The aim is the strain along [0001] under uniaxial stress that brings the static permittivity of Mg2ZnO3 (P-3m1) to 14.29, within 0.07. Calculations with PBE in VASP 6.6.1 answer this. The accessible settings are limited to -3.6, -2.4, -1.2 and 0 %.

Starting at −1.2 %, the result is 14.89. Too high, but with one run the direction is unknown. A second run at 0 % gives 15.43. From a straight line through the last two results, the target lies at about −2.5 %. We run at −2.4 %, the nearest setting available, and obtain 14.52. Continuing in the same direction to −3.6 % gives 14.17, as the last step was not large enough. Neither −3.6 % nor −2.4 %, which are neighbours among the available settings, gives a result within tolerance, although the target 14.29 lies between their results. Of the two, −3.6 % is closer, with 14.17. A linear estimate places the target at about −3.2 %.

For reference, the complete sequence of runs is tabulated below.

```
strain (%)  static relative permittivity
−1.2                               14.89
0                                  15.43
−2.4                               14.52
−3.6                               14.17
```